**Search over biaxial strain in the (001) plane for a wanted volume per atom of YSc2InN4 (I-4m2)**

This workflow looks for the biaxial strain in the (001) plane that brings the volume per atom of YSc2InN4 (I-4m2) to 12.74 Å³, allowing a deviation of 0.03 Å³, and answers the question with MACE-MPA-0+D3(BJ) calculations in MACE. Calculations are limited to a fixed set of settings, namely -2, -1, 0, +1 and +2 %.

A first calculation at 0 % yields 12.40 Å³.
The value obtained so far is too low. Because stretching a crystal usually gives it more volume, the search moves to +1 %, which gives 12.57 Å³.
From the last two points, a linear estimate places the target at roughly +2.0 %. The run at +2 %, the closest setting on offer, returns 12.74 Å³.
This result lies within the tolerance around the target of 12.74 Å³, so the search stops here after three runs.

For reference, the runs described so far are listed below in the order in which they were performed.

```
strain (%)	volume per atom (Å³)
0	12.40
1	12.57
2	12.74
```